# Search over biaxial strain in the (100) plane for a wanted mean nearest-neighbour distance of As3N5 (Imm2)

Calculations with SevenNet-0 in SevenNet 0.13.0 determine the biaxial strain in the (100) plane that brings the mean nearest-neighbour distance of As3N5 (Imm2) to 1.8453 Å within 0.0010 Å. Only the settings -2.4, -1.2, 0, +1.2 and +2.4 % are available for runs.

First run at +1.2 % gives 1.8547 Å. The result is too high, and stretching a crystal usually moves its atoms apart. The search therefore continues with 0 %, giving 1.8497 Å.

A straight line through the last two results points to about -1.1 %. The nearest setting, -1.2 %, gives 1.8454 Å. That matches 1.8453 Å within tolerance, and the search stops here, after three runs.